Finding a wanted band gap among crystals that contain tin

Which of 16 crystals that contain tin has a band gap of 1.61 eV, within 0.10 eV? You calculate the band gap for one candidate at a time with LAK in VASP 6.6.1. A separate r2SCAN relaxation fixed the crystal structures before this step. The table below lists the mean atomic mass of every candidate, which is already known.

| candidate | structure | mean atomic mass (u) |
|---|---|---|
| Hf2Sn2TeS7 | Cm | 78.87 |
| ZnSnSb2 | I-42d | 106.90 |
| SnSiO4 | F-43m | 35.13 |
| Ge2Sn3 | R-3m | 100.28 |
| Si8GeSn2C | Cm | 45.56 |
| Ge4Sn | C2/m | 81.85 |
| Sr2ZrSnO6 | P4/mbm | 48.12 |
| BaZrTiSnO6 | P4mm | 49.11 |
| BaMgSn2O6 | P4/mmm | 49.50 |
| MoSnS4 | Cmmm | 57.15 |
| Zr2SiSnO8 | Pmmm | 38.10 |
| SnGeSiC | P3m1 | 57.86 |
| Ni2SnBi | P-3m1 | 111.27 |
| AgSn2Pb2 | Ccc2 | 151.94 |
| TaSiSnC | Pmm2 | 84.94 |
| KSn2BiO6 | Fm-3m | 58.15 |

Among crystals that contain tin, those with a higher mean atomic mass mostly have a smaller band gap in earlier results, and this guides our choice.

Hf2Sn2TeS7 comes first, with a band gap of 0.39 eV.

Too low, so you choose BaZrTiSnO6, whose mean atomic mass is lower at 49.11 u. The calculation gives 1.58 eV.

That matches the target of 1.61 eV, and the search ends after two runs.